Matching of a target ionisation energy within a set of sheets that contain magnesium

Calculations with LDA in GPAW 26.7.0 are used to find, among 8 sheets that contain magnesium, a crystal whose ionisation energy equals 8.3 eV to within 0.1 eV. Only one candidate is calculated at a time. The structures used here were obtained from a previous relaxation with PBE+D3(BJ).

The following table lists the band gap of the candidates as determined in earlier calculations.

<table>
<tr><th>candidate</th><th>form</th><th>band gap (eV)</th></tr>
<tr><td>MgZnBr4</td><td>3 layers</td><td>3.3</td></tr>
<tr><td>Mg4H2O5</td><td>single layer</td><td>2.7</td></tr>
<tr><td>MgCl2</td><td>3 layers</td><td>5.5</td></tr>
<tr><td>MgZnI4</td><td>single layer</td><td>1.9</td></tr>
<tr><td>MgHgI4</td><td>single layer</td><td>1.9</td></tr>
<tr><td>MgI2</td><td>2 layers</td><td>3.6</td></tr>
<tr><td>MgZnCl4</td><td>single layer</td><td>4.3</td></tr>
<tr><td>MgCdCl4</td><td>3 layers</td><td>3.8</td></tr>
</table>

In earlier results for sheets that contain magnesium, the band gap and the ionisation energy mostly increase together. This relation, limited to sheets that contain magnesium, served as a guide in the search.

For MgI2, the first candidate, the ionisation energy is calculated to be 6.6 eV. With the result below the target, MgZnCl4 is selected next for its larger band gap of 4.3 eV. This yields 8.1 eV. This result is too low, so a crystal with a larger band gap is taken next: MgCl2, with a band gap of 5.5 eV. It gives 8.3 eV. This crystal is thus the one sought, and no further candidates were calculated. In total, three runs were made.